PtMo3 (Pm-3n): finding the right share of Mo replaced by Nb for a target formation energy

Task: tune the share of Mo replaced by Nb until PtMo3 (Pm-3n) has a formation energy of -0.2401 eV/atom, within 0.0200 eV/atom. All runs are PBEsol in GPAW. The available settings are limited to 0, 16.7, 50, 83.3 and 100 %, and the answer must be sought among these.

The first run, at 83.3 %, gives -0.3705 eV/atom. Below target. A second run at 100 % should show the direction. It gives -0.4182 eV/atom. The linear estimate says about 38 %. We ran the nearest available setting, 50 %, and got -0.2834 eV/atom. Right direction, not far enough yet. Next is 16.7 %: -0.1765 eV/atom. The target of -0.2401 eV/atom falls between the results for 16.7 % and 50 %, two neighbouring settings, but neither is within the tolerance. The closest is 50 %, at -0.2834 eV/atom. A straight line between the two results reaches -0.2401 eV/atom at about 37 %.